Hunting through films with (11-20) faces for a target electron affinity

The task: find among 10 films with (11-20) faces one whose electron affinity is 3.985 eV, within 0.050 eV. I worked through the candidates one at a time with PBE in VASP. The geometries were relaxed beforehand, using PBEsol. For each candidate, the band gap is known from earlier calculations. Here are the values.

| candidate | crystal structure | film | band gap (eV) |
|---|---|---|---|
| GeSnTeS(11-20) | R3m | 8.3 Å | 0.687 |
| HgSe(11-20) | wurtzite | 4.3 Å | 1.413 |
| Al2B3AsN6(11-20) | – | 8 Å, As at the surface | 2.621 |
| Si2Ge3Sn(11-20) | P3m1 | 4.1 Å, H-capped | 2.012 |
| Ga5Sb3As2(11-20) | R3m | 8.4 Å | 0.721 |
| LiScTe2(11-20) | R3m | 6.9 Å | 1.075 |
| Y3AlN4(11-20) | R-3m | 8.3 Å | 0.545 |
| MgZnPI(11-20) | P3m1 | 6.4 Å | 1.657 |
| SiGe2Pb(11-20) | R3m | 4.2 Å | 0.306 |
| Ge3C(11-20) | R3m | 3.6 Å | 0.522 |

Earlier results for films with (11-20) faces show that those with a larger band gap mostly have a smaller electron affinity, and I used this to guide my choice.

I began with Ge3C(11-20) and got 4.097 eV. Since the value is too high, I chose GeSnTeS(11-20), with a band gap of 0.687 eV, which is larger. The result is 3.959 eV. This crystal fits the target of 3.985 eV, and I stopped there after two runs.